Looking through crystals with the Heusler structure for a given maximum atomic spin moment

Which of these 9 crystals with the Heusler structure has a maximum atomic spin moment of 3.59 μB, within 0.10 μB? The maximum atomic spin moment is calculated for one candidate at a time with PW91 in GPAW. Here is the density of states near the Fermi level of each candidate, from earlier calculations.

| candidate | DOS within 0.2 eV of the Fermi level (states/eV per atom) |
|---|---|
| MnNi2Ge | 0.680 |
| MnInCu2 | 0.356 |
| Mn2AlW | 0.786 |
| Mg2MnIn | 0.654 |
| MnInNi2 | 0.684 |
| NbMnRu2 | 0.742 |
| MnRh2Sn | 0.499 |
| NbMn2Al | 0.765 |
| TiAl2Co | 1.009 |

Among crystals with the Heusler structure, a higher density of states near the Fermi level has mostly gone with a smaller maximum atomic spin moment in earlier results. That guides the choice here.

First up is NbMnRu2, with a maximum atomic spin moment of 3.38 μB. That is below the target. A crystal with a lower density of states near the Fermi level should help, so MnInNi2 (0.684 states/eV per atom) is next, giving 3.46 μB. By a linear estimate, the target needs a density of states near the Fermi level of about 0.590 states/eV per atom. Among the remaining crystals, Mg2MnIn is closest at 0.654 states/eV per atom. Its result is 3.57 μB. That matches 3.59 μB within the tolerance, so this is our crystal.